Which of 8 crystals that contain tellurium has a maximum zone-centre phonon frequency without LO shift of 684.42 cm⁻¹, within 9.00 cm⁻¹? We calculate the maximum zone-centre phonon frequency without LO shift with PBEsol in Quantum ESPRESSO, one candidate at a time.

The starting point is the volume per atom of each candidate, which earlier calculations supply as follows.

| candidate | structure | volume per atom (Å³) |
|---|---|---|
| SiTe2 | I-42d | 32.2 |
| Zn2TeS | P3m1 | 23.4 |
| Ca2TeSe | R3m | 38.4 |
| Al2TeC | R3m | 19.0 |
| RuTe2 | Pnnm | 22.8 |
| Pb4Te3Se | Pm-3m | 32.1 |
| Hg3Te2Se | I-4m2 | 32.8 |
| Mg2TeS | P3m1 | 27.5 |

The choice of the next candidate follows a trend seen in earlier results for crystals that contain tellurium: a larger volume per atom mostly comes with a lower maximum zone-centre phonon frequency without LO shift. The first candidate is Hg3Te2Se, and its maximum zone-centre phonon frequency without LO shift comes out as 147.93 cm⁻¹. Too low a value calls for a smaller volume per atom. With 22.8 Å³, RuTe2 fits, and its calculation yields 245.83 cm⁻¹. Since the result falls short of the target, the next candidate has a smaller volume per atom. We take Al2TeC (19.0 Å³) and find 685.06 cm⁻¹. The crystal therefore satisfies the condition, and the search stops here.